The question for NaHO (P2_1/m) is at which strain along [001] under uniaxial stress its band gap reaches 3.715 eV, within 0.004 eV. We answer it with r2SCAN calculations in VASP. The geometries were taken as relaxed with PBEsol, a different method from the one used for these results. For this study, runs are limited to -1, 0, +1 and +2 %, with nothing in between.

First up is 0 %, giving 3.675 eV.

This falls short of the target, but from one run the direction is unclear. A run at -1 % gives 3.716 eV.

That result is within the tolerance, which wraps up the search after two runs.